### Search over strain along [001] under uniaxial stress for a target c-axis product of resistivity and mean free path of IrO2 (rutile)

For IrO2 (rutile), the strain along [001] under uniaxial stress is varied until the c-axis product of resistivity and mean free path is within 0.10 ×10⁻¹⁶ Ω m² of 17.07 ×10⁻¹⁶ Ω m². All runs use PBEsol in VASP 6.6.1. Calculations are available only at -3, -1.5, 0, +1.5 and +3 %.

Run 1: +1.5 %, result 14.95 ×10⁻¹⁶ Ω m². Below target, direction unknown. Next run at +3 %: 14.71 ×10⁻¹⁶ Ω m². The value moved away from the target, so the search turns to 0 %. It gives 15.61 ×10⁻¹⁶ Ω m². The previous step was too small. Going further, to −1.5 %, gives 16.30 ×10⁻¹⁶ Ω m². From the last two points, a straight line predicts the target at about −3.2 %. Running at −3 %, the nearest available value, gives 17.04 ×10⁻¹⁶ Ω m². This is within the tolerance, and the search ends.